Target: volume per atom of TiAl (WC type) equal to 16.62 Å³ within 0.02 Å³, varying biaxial strain in the (11-20) plane. Method r2SCAN, code VASP. The setting can only take the values -1.6, -0.8, 0, +0.8 and +1.6 %.

At 0 % the result is 16.51 Å³.

The value so far is too low. Since stretching a crystal usually gives it more volume, the next setting to try is +0.8 %, which gives 16.61 Å³.

The target was 16.62 Å³, and this result is within the tolerance, which ends the search.